The question here is at which share of Ni replaced by Co the Debye temperature of Ni4Si3Ge (Pm) reaches 515 K, within 3 K. We answer it with PET-OMat-S calculations in UPET. The available settings are 25, 50, 75 and 100 %, and no others can be run.

The first run, at 25 %, gives 460 K. With the first run at one end of the range and its value too low, the remaining choices all lie on one side. Running 50 % gives 466 K. The step helped but did not get us there, so we push on to 75 %, which gives 497 K. A straight line through the last two runs reaches the target at about 90 %. The nearest available setting is 100 %, which gives 513 K. With 513 K at 100 %, we are within range of 515 K. The search needed four runs.